The task is to find, among 8 crystals that contain tellurium, one with a minimum direct gap of 1.2 eV within 0.1 eV. The minimum direct gap is calculated with HSE03 in the unnamed plane-wave code, candidate by candidate. Relaxation of the structures was done earlier, with PBEsol. For guidance, the table gives the mean atomic mass of every candidate, already known.

| candidate | mean atomic mass (u) |
|---|---|
| Ag2Bi2Te3S3 (Cm) | 111 |
| Ge2Bi2Te5 (Cm) | 133 |
| Zn4TeSe2S (P3m1) | 72 |
| SnPbTe2 (R-3m) | 145 |
| ZnCdHg4Te6 (Cm) | 145 |
| Mg4TeSe2S (P3m1) | 52 |
| Pb2Bi2Te5 (Cm) | 163 |
| Pb4TeSe2S (P3m1) | 143 |

The choice is guided by earlier results for crystals that contain tellurium: there, a higher mean atomic mass mostly means a smaller minimum direct gap.

1. The first candidate is SnPbTe2, with a minimum direct gap of 0.5 eV.
2. Too low. We move to a lower mean atomic mass and take Ag2Bi2Te3S3 (111 u), which gives 0.6 eV.
3. This is too low, so next is a crystal with a lower mean atomic mass: Zn4TeSe2S, with 72 u. It gives 1.2 eV.

With the target, 1.2 eV, met, this is the crystal sought. The search ends after three runs.